Target: a volume per atom of 21.642 Å³ for NaInI2O6 (Pc), within 0.040 Å³, set by biaxial strain in the (001) plane. Runs use PBEsol in VASP. Runs can be performed at -1.5, -0.75, 0, +0.75 and +1.5 % and at no other setting.

At +1.5 %, the first result is 21.820 Å³. The current value is too high. It is known that stretching a crystal usually gives it more volume, so the search moves to 0 % and obtains 21.482 Å³. A linear estimate from the last two runs puts the target near +0.71 %. The closest setting available is +0.75 %, which gives 21.640 Å³. The target 21.642 Å³ is met within the tolerance, which ends the search after three runs.